### Finding the biaxial strain in the (001) plane that gives MgCdCu4Si2Se8 (Pm) its target strain normal to the plane

We want the biaxial strain in the (001) plane at which the strain normal to the plane of MgCdCu4Si2Se8 (Pm) comes to -1.11 %, give or take 0.20 %. Calculations with PBEsol in VASP 6.6.1 should tell us. Keep in mind that the calculations can only be done at -2, -1, +1 and +2 %.

Our first run is at -1 %. It comes out at 1.02 %.

So far the result is too high. We know that a crystal that is stretched in a plane usually gets thinner across it, so that points to +1 % as the next setting. It gives -0.97 %. That result is within the tolerance, which wraps up the search after two runs.